**Determination of the strain along [001] under uniaxial stress at which Ba4NaBi3O (I4/mcm) attains a prescribed minimum direct gap**

For Ba4NaBi3O (I4/mcm), the strain along [001] under uniaxial stress is sought at which the minimum direct gap amounts to 0.653 eV, with a tolerance of 0.003 eV. Calculations with PBEsol in GPAW serve to find it. The settings open to calculation are restricted to 0, +1, +2 and +3 %.

A value of 0.693 eV results from the first run, at 0 %. The first run was made at the outermost setting available, and the value it gave lies above the target. Only settings on one side therefore remain, and the next run is made at +2 %, which gives 0.646 eV. The target lies between the results at 0 % and +2 %, so the next run is made at +1 %, between the two. It gives 0.663 eV. Although the results for the neighbouring settings +1 % and +2 % lie on either side of the target of 0.653 eV, both fall outside the tolerance. The best available result is therefore that for +2 %, namely 0.646 eV. If the result is assumed to vary linearly between +1 % and +2 %, the target corresponds to about +1.6 %.